Which of 14 crystals of space group Cmm2 has a volume per atom of 26.08 Å³, within 0.60 Å³? The volume per atom is calculated with PBEsol in SIESTA 5.4.2, one candidate at a time.

Each candidate's mean atomic mass is given below. It does not need to be calculated:

```
candidate	mean atomic mass (u)
AlGa3As2N2	52
Nb2VWO8	46
MnCrN2F2	29
MgCd3Se2S2	73
TaAg3Te2Se2	115
CaMg2CdI2N2	60
Zr2HfTiO8	45
Li2Zn5Pt5	110
Ta2MoO8	53
Nb2MoO8	37
Zr2V3W4Mo	117
Al2In2Sb3N	83
Si2GeSnO8	31
V2MoO8	30
```

To pick the next candidate, we use a trend seen in earlier results for crystals of space group Cmm2: a higher mean atomic mass mostly comes with a larger volume per atom.

1. We start with TaAg3Te2Se2. Its volume per atom comes out as 30.63 Å³.
2. With the value above the target, Al2In2Sb3N is chosen for its lower mean atomic mass of 83 u. It yields 25.91 Å³.

Since the result lies within the tolerance, the search is over and this crystal is the one sought.